# Tuning the strain normal to the plane of SnPbTeSe (P4/mmm) by biaxial strain in the (001) plane

This section asks which biaxial strain in the (001) plane gives SnPbTeSe (P4/mmm) a strain normal to the plane of −0.425 %, within 0.040 %, and answers it with SCAN calculations in VASP. Calculations can be done at -3, -1.5, +1.5 and +3 % and at no other setting.

At +1.5 %, the first run gives −0.205 %. It is known that a crystal that is stretched in a plane usually gets thinner across it. With the current value too high, the search continues at +3 %, which yields −0.419 %. With −0.419 % at +3 %, the target of −0.425 % is met after two runs.